# Looking for the right mean nearest-neighbour distance among crystals that contain oxygen

We have 15 crystals that contain oxygen and want the one with a mean nearest-neighbour distance of 1.592 Å, allowing 0.040 Å. The mean nearest-neighbour distance is calculated with PET-MAD-S 1.6+D3(BJ) in UPET 0.3.1 for one candidate at a time.

For every candidate, the mean atomic mass is known in advance. Here are the values:

| candidate | mean atomic mass (u) |
|---|---|
| HfSi3O8 (P2/m) | 33 |
| CO2 (Pnma) | 15 |
| Ba2MgSO6 (Fm-3m) | 43 |
| MgSn3O4 (Amm2) | 56 |
| ZnGaTlO4 (R3m) | 58 |
| Ba3ZrTi2O9 (Amm2) | 50 |
| RbLuO2 (R-3m) | 73 |
| LiBiTeO6 (Imma) | 49 |
| Ge2H2O3 (R-3) | 28 |
| ZnCdO2 (P3m1) | 52 |
| H6C14SN2OF2 (P-1) | 11 |
| LaNbO4 (I4_1/a) | 49 |
| GaCuO2 (P6_3/mmc) | 41 |
| Ca2ZrSnO6 (P4/mmm) | 39 |
| MgSnO2 (Pm) | 44 |

For crystals that contain oxygen, a higher mean atomic mass mostly goes with a larger mean nearest-neighbour distance, according to earlier results. This helps us decide which candidate to try.

For ZnGaTlO4, our first candidate, the calculation gives 1.991 Å.

That is too high, so the next candidate should have a lower mean atomic mass: Ca2ZrSnO6, with 39 u. It gives 2.180 Å.

The result for Ca2ZrSnO6 is further off, although the rule of thumb said otherwise. This shows that the mean atomic mass does not tell the whole story. We go on. Since we are above the target, we move to a lower mean atomic mass and try H6C14SN2OF2, with a mean atomic mass of 11 u. This gives 1.239 Å.

Drawing a straight line through the last two points, we expect the target at a mean atomic mass of about 22 u. We pick Ge2H2O3, whose mean atomic mass of 28 u is nearest, and get 1.608 Å.

This is within the tolerance, so this crystal is the one we were looking for.